To identify a crystal with a longitudinal speed of sound of 7.82 km/s (tolerance 0.20 km/s) among 11 crystals of space group Amm2, candidates were calculated sequentially with PET-OMat-S in UPET. Candidates and their known mean atomic masses:

| candidate | mean atomic mass (u) |
|---|---|
| MgZnCd2Se4 | 79 |
| Li4P3C2N | 16 |
| B8SbAsP6 | 29 |
| Cd3CoSeS3 | 71 |
| Zr2NiPt | 109 |
| ZrMnNi2 | 66 |
| CoNiB2 | 35 |
| Ga3InSb3As | 96 |
| MgZnCd2Te4 | 103 |
| Ta2Co4Si3Ge | 75 |
| Ti3WSi8 | 46 |

In earlier results for crystals of space group Amm2, mean atomic mass and longitudinal speed of sound mostly change in opposite directions. Candidates are chosen accordingly. First run: B8SbAsP6, with a longitudinal speed of sound of 9.03 km/s. The result exceeds the target. The next candidate has a higher mean atomic mass: Ti3WSi8 (46 u), which gives 6.84 km/s. From a straight line through the two most recent results, the target lies at a mean atomic mass of about 38 u. The next run is therefore CoNiB2 (mean atomic mass 35 u), giving 7.74 km/s. This is the required crystal. The search is complete after three runs.